Using PBE in VASP, we looked for the biaxial strain in the (0001) plane at which the mean nearest-neighbour distance of LaYAl2O6 (R32) equals 2.0212 Å to within 0.0020 Å. Because runs can only be done at -1.5, -0.75, 0, +0.75 and +1.5 %, the question has to be settled at one of these settings.

A first run at −0.75 % comes out at 1.9940 Å. Our current value is too low. Physics points the way here: stretching a crystal usually moves its atoms apart. Following that, we moved to +0.75 % and obtained 2.0117 Å.

Drawing a straight line through the last two results puts the target near +1.56 %, so we run at +1.5 %, the closest setting available, and get 2.0209 Å. With that, the result sits within the tolerance of the target, and the search closes after three runs.